For V5SiB2 (I4/mcm), we look for the strain along [110] under uniaxial stress that brings the mean nearest-neighbour distance to 2.1850 Å, within 0.0006 Å. Each setting is calculated with PBE, using the unnamed plane-wave code. Possible runs are restricted to the settings -2, -1, 0, +1 and +2 %.

Run 1 is at 0 %. It gives 2.1836 Å. The value so far is too low. Since stretching a crystal usually moves its atoms apart, the next setting should lie on the side that corrects this, so the next run uses +2 %. It gives 2.1899 Å. The target lies between the results at 0 % and +2 %, so the next run is at +1 %, between them. It gives 2.1867 Å. No available setting meets the tolerance. The target 2.1850 Å falls between the results of the neighbouring settings 0 % and +1 %. Of these, 0 % comes closest, at 2.1836 Å. Drawing a straight line between the two results, the target would be reached at about +0.5 %.